Using SIESTA 5.4.2 with vdW-DF-cx, we vary the biaxial strain in the (0001) plane for PtSe2 (CdI2 type) until its minimum optical phonon frequency comes to 156.8 cm⁻¹, within 0.6 cm⁻¹. Calculations can be done at -1, 0, +1 and +2 % only, which sets the resolution of the answer.

The search begins at +1 %, which gives 160.2 cm⁻¹. The first value is too high, and one point gives no direction. The run at 0 % returns 166.9 cm⁻¹. Since the last step moved away from the target, we try +2 % on the other side. The result is 156.5 cm⁻¹. With this, the target is met and the search is complete.